Target: a mean nearest-neighbour distance of 1.9902 Å ± 0.0030 Å for Ga3InN4 (Cm). The setting varied is share of In replaced by Al, and each run is a SevenNet-0 calculation in SevenNet. The available settings are limited to 0, 33.3, 66.7 and 100 %.

Starting at 100 %, the value obtained is 1.9345 Å. An undershoot at the very first run, which used the outermost setting, leaves a single direction open. Moving one step in that direction, to 66.7 %, gives 1.9463 Å. Moving further in the same direction, to 0 %, gives 1.9905 Å. This is within the tolerance of the target, so the search ends here.